### Uniaxial stress of Cd2SeS (P4/mmm) as a function of strain along [001] under uniaxial stress

The question is which strain along [001] under uniaxial stress brings the uniaxial stress of Cd2SeS (P4/mmm) to -0.9 GPa, within 0.2 GPa. It is answered with PBEsol in the unnamed code. The data set covers -1.6, -0.8, +0.8 and +1.6 % and no other settings.

At +0.8 %, the first run gives 0.8 GPa. The last value was too high. It is known that more stretching needs more tensile stress. The next run therefore uses -0.8 %, and the result is -0.8 GPa. The result is within the tolerance, so no further run is needed.